To find which of 10 crystals of three elements has a Debye temperature of 426.9 K within 10.0 K, I calculated the Debye temperature for one candidate at a time with SevenNet-0 in SevenNet.

For each candidate, the mean nearest-neighbour distance is known from earlier work. The table lists them.

| candidate | mean nearest-neighbour distance (Å) |
|---|---|
| Sc3AlN4 (R-3m) | 2.189 |
| Al5CoCu3 (P2/m) | 2.406 |
| Nb8CN7 (P-3m1) | 2.204 |
| Ba2GeTe3 (P-3m1) | 3.325 |
| Cd2HgS3 (Imm2) | 2.581 |
| Hf4CN3 (Pm-3m) | 2.282 |
| Ca3SnSe (Pm-3m) | 2.935 |
| LiCuAg (Imma) | 2.656 |
| Co2CuRu (C2/m) | 2.519 |
| WSiC2 (P-4m2) | 1.922 |

Among crystals of three elements, a larger mean nearest-neighbour distance has mostly gone together with a lower Debye temperature in earlier results, and we can use that to pick candidates.

For Ba2GeTe3, the first one tried, the Debye temperature is 176.3 K. Too low. A smaller mean nearest-neighbour distance should help, so Ca3SnSe is next, with a mean nearest-neighbour distance of 2.935 Å, and it gives 277.3 K. A straight line through the last two results puts the target at a mean nearest-neighbour distance of about 2.357 Å. Of the remaining candidates, Al5CoCu3 comes nearest (2.406 Å), and it gives 326.9 K. The result is below the target, so I moved to a crystal with a smaller mean nearest-neighbour distance, namely Nb8CN7 (2.204 Å). That gives 524.1 K. A linear estimate from the last two results suggests a mean nearest-neighbour distance of about 2.304 Å. Among those left, Hf4CN3 is closest with 2.282 Å. Its result is 419.9 K. So this crystal is the one, found after five runs.